This section determines, by SevenNet-l3i5 calculations in SevenNet 0.13.0, the biaxial strain in the (0001) plane that brings the density of Zn2GeSnO6 (R3) to 6.342 g/cm³ with a tolerance of 0.010 g/cm³. Runs may be carried out at -1.5, -0.75, 0, +0.75 and +1.5 %, and at no other settings.

Starting at −1.5 % yields 6.508 g/cm³.

The value so far is too high. Since stretching a crystal usually lowers its density, the next setting lies on the side this indicates, and −0.75 % gives 6.452 g/cm³.

On a linear estimate from the two most recent runs, the target lies near +0.72 %. A run at +0.75 %, the nearest available setting, gives 6.343 g/cm³.

That lies within tolerance of the target of 6.342 g/cm³, and the search stops after three runs.

The table below gives each of the runs described above, in the order in which they were completed.

\begin{tabular}{lr}
\hline
strain (\%) & density (g/cm³) \\
\hline
-1.5 & 6.508 \\
-0.75 & 6.452 \\
0.75 & 6.343 \\
\hline
\end{tabular}